Which of 12 films that contain indium has an electron affinity of 3.59 eV, within 0.02 eV? The electron affinity is calculated with revPBE in GPAW 26.7.0, one candidate at a time. The calculations start from structures that had been relaxed beforehand with PBE.

The table below collects the band gap of the candidates, as found in earlier calculations.

```json
[
  {"candidate": "GaInAsN(11-20)", "crystal structure": "P3m1", "film": "5.6 Å", "band gap (eV)": 0.3},
  {"candidate": "AlInSbP(11-20)", "crystal structure": "R3m", "film": "4.3 Å", "band gap (eV)": 1.7},
  {"candidate": "InBP2(11-20)", "crystal structure": "R3m", "film": "7.4 Å", "band gap (eV)": 0.6},
  {"candidate": "GaInSbAs(11-20)", "crystal structure": "R3m", "film": "8.8 Å", "band gap (eV)": 0.8},
  {"candidate": "InAgS2(110)", "crystal structure": "I-42d", "film": "8.4 Å", "band gap (eV)": 1.2},
  {"candidate": "In2SbAs(11-20)", "crystal structure": "R3m", "film": "9.1 Å", "band gap (eV)": 0.7},
  {"candidate": "AlIn2As3(11-20)", "crystal structure": "P3m1", "film": "6.4 Å", "band gap (eV)": 0.6},
  {"candidate": "AlGaInP3(010)", "crystal structure": "Cm", "film": "8.0 Å", "band gap (eV)": 1.5},
  {"candidate": "AlInAsP(11-20)", "crystal structure": "R3m", "film": "8.2 Å", "band gap (eV)": 1.4},
  {"candidate": "CuInS2(110)", "crystal structure": "I-42d", "film": "7.9 Å", "band gap (eV)": 0.7},
  {"candidate": "InP(10-10)", "crystal structure": "wurtzite", "film": "14.6 Å", "band gap (eV)": 0.9},
  {"candidate": "AlIn3P4(010)", "crystal structure": "Cm", "film": "10.3 Å", "band gap (eV)": 1.2}
]
```

Since earlier results for films that contain indium show that those with a larger band gap mostly have a smaller electron affinity, the band gap of each candidate offered a guide to where its electron affinity would lie. The search starts with CuInS2(110), which gives an electron affinity of 4.29 eV. This is too high, so a crystal with a larger band gap is next: AlInSbP(11-20), whose band gap is 1.7 eV. It gives 3.59 eV. The search ends here, as this crystal is the one that was looked for.